Using r2SCAN in VASP, we went through 8 crystals that contain gallium one candidate at a time, looking for one with a band gap of 4.24 eV, within 0.08 eV. The geometries used throughout were relaxed beforehand with PBEsol, a different method from the one used for the properties. Below, the candidates are listed together with their known mean atomic mass.

```
candidate,structure,mean atomic mass (u)
YGa3B3,R3m,47.21
Ga2SbP3,P3m1,59.02
Al4Ga3As2P5,R3m,44.42
AlGa3Si4Pb4H4,P3m1,73.83
Al3Ga2InN6,P3m1,34.94
Al5GaP6,P31m,32.54
Zn2Al3GaO8,R-3m,29.24
LuAlGa2S6,R3,53.38
```

We are guided by earlier results for crystals that contain gallium, in which a higher mean atomic mass mostly came with a smaller band gap.

For YGa3B3, the first candidate, we obtain 0.00 eV.

The value lies below the target, so we move to Zn2Al3GaO8, whose lower mean atomic mass of 29.24 u should help. It gives 4.29 eV.

This meets the target of 4.24 eV within the tolerance, so the search ends with this crystal.